### Screening crystals of the WC type for a target mean nearest-neighbour distance

Among 17 crystals of the WC type, which one has a mean nearest-neighbour distance of 3.01 Å to within 0.04 Å? I find out by calculating candidates one by one with PBEsol, in SIESTA 5.4.2.

The mean atomic mass of each candidate is already known and is listed below.

\begin{tabular}{lr}
\hline
candidate & mean atomic mass (u) \\
\hline
AlNi & 42.8 \\
MgZn & 44.8 \\
CdPb & 159.8 \\
LiPb & 107.1 \\
WN & 98.9 \\
TiS & 40.0 \\
ZrTe & 109.4 \\
NiPd & 82.6 \\
MnCo & 56.9 \\
GaN & 41.9 \\
ZnPb & 136.3 \\
HfS & 105.3 \\
TiN & 30.9 \\
SiC & 20.0 \\
WSi & 106.0 \\
WGe & 128.2 \\
NiPt & 126.9 \\
\hline
\end{tabular}

For crystals of the WC type, earlier results show that a larger mean nearest-neighbour distance mostly comes with a higher mean atomic mass. This guides my choice among the candidates. For MnCo, the first candidate, the result is 2.41 Å. Since the result lies below the target, I choose a candidate with a higher mean atomic mass. It is ZnPb (136.3 u), and the result is 3.00 Å. This is the crystal I was looking for.